At which share of O replaced by F does the lattice parameter c of TiRu2WO8 (Cmm2) come to 5.7743 Å, within 0.0020 Å? I tried to answer this with PBE calculations in the unnamed code. The settings available to me were limited to 0, 3.12, 6.25 and 12.5 %.

I started at 0 % and got 5.7400 Å.

Because I had started at an extreme setting and fallen short, there was only one direction left to go. I moved to 6.25 % and obtained 5.7736 Å. That result lies within the tolerance, so two runs were all it took.